### Formation energy as a selection criterion for crystals of space group C2/m

Candidates are drawn from 11 crystals of space group C2/m, and for each in turn the formation energy is calculated with PBEsol in VASP 6.6.1. The aim is a value of −1.95 eV/atom, within 0.07 eV/atom. The table below lists the volume per atom for each candidate, taken from earlier calculations.

\begin{tabular}{lr}
\hline
candidate & volume per atom (Å³) \\
\hline
Ti2SiGe & 14.89 \\
Nb6CN5 & 10.60 \\
YSc4InN6 & 11.96 \\
Zr3HfN4 & 11.69 \\
LiInS & 24.59 \\
TiGe3O8 & 9.68 \\
InAg & 20.21 \\
Sc2GaIn2N5 & 11.44 \\
NaLiMo2O4 & 9.81 \\
YGaInAs3 & 21.97 \\
La4GaCuO8 & 13.75 \\
\hline
\end{tabular}

Within crystals of space group C2/m, earlier work shows that a higher formation energy is mostly found together with a larger volume per atom, and candidates are chosen accordingly.

Starting with Sc2GaIn2N5, one obtains −0.76 eV/atom.

The value lies above the target, so NaLiMo2O4, whose volume per atom of 9.81 Å³ is smaller, is calculated next, giving −1.93 eV/atom.

With the target of −1.95 eV/atom met within the tolerance, the search ends here, after two runs, with this crystal.